This search looks for the strain along [110] under uniaxial stress that brings the mean nearest-neighbour distance of SiGe (I-4m2) to 2.414 Å. A deviation of up to 0.001 Å is accepted. All runs use PBEsol in CP2K. Only the settings 0, +1, +2 and +3 % were available for the runs.

The starting point is 0 %. It gives 2.410 Å. The result so far is too low. It is known that stretching a crystal usually moves its atoms apart. The next run therefore uses +1 %. It gives 2.414 Å. The result is within the tolerance. No further runs are needed.